The aim was to find which of 11 crystals of three elements has a volume per atom of 14.3 Å³ to within 0.3 Å³. Candidates were calculated one after another with VASP 6.6.1 at the PBE+D3 level.

For each candidate, the mean atomic mass is already known and is given in the table below.

| candidate | structure | mean atomic mass (u) |
|---|---|---|
| YNi2P2 | I4/mmm | 54 |
| RbCdF3 | cubic perovskite | 51 |
| CaMn2P2 | P-3m1 | 42 |
| MgAl2C2 | P-3m1 | 20 |
| LaIrSi3 | I4mm | 83 |
| CePt3B | P4mm | 147 |
| BaTiO3 | P4mm | 47 |
| Ti3AlC | Pm-3m | 37 |
| BiClO | P4/nmm | 87 |
| BPO4 | I-4 | 18 |
| NaCrO2 | R-3m | 27 |

Candidates were selected with the help of earlier results for crystals of three elements, which show that a higher mean atomic mass mostly coincides with a larger volume per atom. A value of 17.8 Å³ was obtained for the first candidate, LaIrSi3. As the value was too high, CaMn2P2 was taken next because of its lower mean atomic mass of 42 u. A value of 16.4 Å³ was obtained. The value being above the target, the next candidate was BPO4, which has a lower mean atomic mass (18 u). It gave 10.7 Å³. Fitting a straight line to the last two results pointed to a mean atomic mass of about 33 u. Next was Ti3AlC, with 37 u, the nearest available. Result: 14.2 Å³. Since this result lies within the tolerance, the search was concluded with this crystal.